## The formation energy of crystals of space group C2: a search for a target value

Among 9 crystals of space group C2, we look for a formation energy of -0.548 eV/atom. Anything within 0.080 eV/atom will do. The formation energy comes from PBEsol calculations in VASP, done for one candidate after another.

Each candidate's mean atomic mass is known in advance. The table gives it:

| candidate | mean atomic mass (u) |
|---|---|
| Li7Mn4CoO12 | 21.6 |
| InHgH2O2 | 58.2 |
| In9Pb | 124.1 |
| Co3NiCu4 | 61.2 |
| MnCrP8 | 35.5 |
| Al2Ga2P3Cl3 | 39.3 |
| ZrTaSi2Ge2 | 78.9 |
| Na2TaNbO6 | 41.6 |
| AlCuAs2P2 | 50.4 |

For crystals of space group C2, past results show a trend. When the mean atomic mass is higher, the formation energy is mostly higher as well. We let this guide the search.

1. Candidate one is In9Pb, with a result of 0.003 eV/atom.
2. Since the value exceeds the target, the next candidate should have a lower mean atomic mass. This is ZrTaSi2Ge2, at 78.9 u, which yields -0.520 eV/atom.

This crystal is the one we were looking for.